Question: which of 11 films with (101) faces reaches a surface energy of 4.3 J/m², within 0.1 J/m²? I compute candidates one by one using SevenNet-l3i5 in SevenNet. The table below lists the mean nearest-neighbour distance of every candidate, taken from earlier calculations.

```
candidate,crystal structure,film,mean nearest-neighbour distance (Å)
Na4SeS(101),P4/mmm,15.3 Å,2.8788
CoNiSi4(101),P4/mmm,9.2 Å,2.3030
SrFe2As2(101),I4/mmm,11.1 Å,2.4772
Co2B(101),I4/mcm,4.8 Å,2.0271
Sc2Co(101),I4/mcm,6.3 Å,2.4845
PtS(101),P4_2/mmc,12.1 Å,2.3051
Cr3B2(101),P4/mbm,7.6 Å,1.9818
NiRu(101),P4/mmm,4.2 Å,2.4514
KFe2As2(101),I4/mmm,3.6 Å,2.5138
In2Ni(101),I4/mcm,10.5 Å,2.6405
Ti2N(101),rutile,10.2 Å,2.0451
```

Guide for the choice: in earlier results for films with (101) faces, crystals with a larger mean nearest-neighbour distance have mostly had a lower surface energy.

The search begins with Co2B(101), with a surface energy of 2.6 J/m². The result is below the target. Next is Cr3B2(101), whose mean nearest-neighbour distance is smaller at 1.9818 Å. It gives 4.4 J/m². This crystal fits the requirement. Search complete.